At which pressure does the lattice parameter a of CrMoO6 (P4/mmm) reach 3.678 Å, within 0.002 Å? LDA calculations in CP2K are used to find out. No settings other than 0, 2.5, 5 and 7.5 GPa can be run.

At 0 GPa, the first calculation yields 3.691 Å. Because pressure usually shortens the lattice parameters, a value that is too high points to 5 GPa as the next setting. That run gives 3.666 Å. By a linear estimate, the target lies at about 2.6 GPa. The next run uses 2.5 GPa, the nearest available, and gives 3.678 Å. This is within the tolerance, so the search ends after three runs.